I sought the biaxial strain in the (0001) plane at which the volume per atom of Mg2Zn2Se3S (P3m1) reaches 23.770 Å³ within 0.030 Å³, using PBEsol calculations in SIESTA. Calculations can be carried out only at the following settings: -1, -0.5, 0, +0.5 and +1 %.

I started the search at 0 %, which gave 23.922 Å³. It is known that stretching a crystal usually gives it more volume. As my value so far was too high, I moved to -0.5 %, where the calculation gave 23.784 Å³. This is close enough to 23.770 Å³ to fall within the tolerance, so no further runs were needed.